Sought is a crystal among 10 crystals of space group Immm whose volume per atom is 8.9 Å³ (within 0.3 Å³). Candidates are calculated one after the other with PBE, using VASP. The candidates are listed with their known mean atomic mass.

```
candidate    mean atomic mass (u)
TiNbB4                      30.67
Sc2BiN3                     56.82
ZrTi2O6                     31.44
Ti9Co4NiGe8                 59.38
Lu3Fe4Ge4                   94.44
TiRu3                       87.77
Y3Mn4Si4                    54.44
PrErFe2Ge4                  88.80
Y3Mn2Ga5Tl4                110.19
ZrTi2N3                     38.16
```

The candidates were chosen with the help of a trend seen in earlier results for crystals of space group Immm: where the mean atomic mass is higher, the volume per atom is mostly larger as well.

Y3Mn2Ga5Tl4 is calculated first, and its volume per atom comes out as 21.4 Å³. Too high a value is found, so the search moves to a lower mean atomic mass. For ZrTi2O6, with 31.44 u, 10.0 Å³ is obtained. Since the value is too high, a lower mean atomic mass is looked for. TiNbB4 (30.67 u) is chosen and gives 9.0 Å³. Since the result lies within the tolerance of the target, the search among the crystals is ended here, after three runs.